The question addressed by these PBEsol calculations in GPAW 26.7.0 is at which strain along [11-20] under uniaxial stress the volume per atom of TiPdGe (P-62m) equals 15.136 Å³, within a tolerance of 0.006 Å³. Only the settings -3, -2, -1 and 0 % were available for the runs.

We start at -1 %, where the calculation yields 15.220 Å³. At this point the result is too high. It is known that stretching a crystal usually gives it more volume. This points the search toward -2 %, where the value is 15.178 Å³. A straight line through the last two runs reaches the target at about -3.0 %. The nearest available setting is -3 %, which gives 15.136 Å³. The value is close enough to the target, and the search ends after three runs.